Among 15 crystals that contain aluminium, the one with a band gap of 4.194 eV, within 0.200 eV, is sought. Candidates are calculated one after another with PBE, using CP2K 2026.2. Before these calculations, the structures had been relaxed with LDA. The table below lists each candidate together with its mean atomic mass, which is already known.

```
candidate,structure,mean atomic mass (u)
ScAlGaInO6,Cm,35
LaNb2AlO8,C2,40
Sc2AlInO6,R3,33
TiAlNi,Amm2,45
Al2AsP,R3m,40
ZrTa3AlC5,R3m,72
TiTaAl4,Amm2,56
Al7Pd3,Im-3m,51
LuScAlN3,Imm2,48
AlCuPt2,P4/mmm,120
Ti3NbAl2C2,P3m1,39
RbYAl8,C2/m,39
YSc2AlO6,R3,30
YScAlN3,Imm2,34
AlGa2P3,P3m1,43
```

Among crystals that contain aluminium, earlier calculations indicate that those with a higher mean atomic mass generally have a smaller band gap, and the selection was made on this basis. For the first candidate, RbYAl8, the band gap comes out as 0.000 eV. To raise the result, a candidate with a lower mean atomic mass is selected: YSc2AlO6 (30 u), giving 4.608 eV. A linear estimate from the last two results places the target near a mean atomic mass of 31 u. The closest remaining candidate is Sc2AlInO6 (33 u), which gives 4.135 eV. Its value lies within the tolerance, and it is thus the crystal sought.